The aim is to find, among 12 crystals of space group P-3m1, a crystal with a maximum zone-centre phonon frequency without LO shift of 624 cm⁻¹, allowing 20 cm⁻¹. Calculations with PET-OMat-S in UPET are done for one candidate after another.

Each candidate's bulk modulus is known from earlier calculations. These values are shown below.

```
candidate,bulk modulus (GPa)
Ti3Ta3Al2C4,177.07
Al6Cu2Ru,100.25
Hf2NbCN2,255.18
W5Te8,67.13
CuAgSb2,62.41
Al6Co2Ni,112.05
VMnP2,145.73
CoCu5Sn6,76.13
MnCo2CuGe2,148.15
ZrSi2N3,221.94
Cs2MnCoI6,9.20
Hf2TaC3,254.92
```

Within crystals of space group P-3m1, earlier results link a higher bulk modulus to a higher maximum zone-centre phonon frequency without LO shift in most cases, which offers a guide for the search.

The search starts with Al6Cu2Ru, whose maximum zone-centre phonon frequency without LO shift is found to be 299 cm⁻¹.

Being below the target, this result leads us to Hf2TaC3, which has a higher bulk modulus of 254.92 GPa. The calculation returns 650 cm⁻¹.

As the value is too high, the next candidate should have a lower bulk modulus. For ZrSi2N3, with 221.94 GPa, the calculation gives 659 cm⁻¹.

Against the guiding tendency, ZrSi2N3 ends up further from the target, a reminder that the bulk modulus is not all that counts. We carry on. Being above the target, this result leads us to Ti3Ta3Al2C4, which has a lower bulk modulus of 177.07 GPa. The calculation returns 644 cm⁻¹.

That crystal meets the target within the tolerance, so the search concludes here, having taken four runs.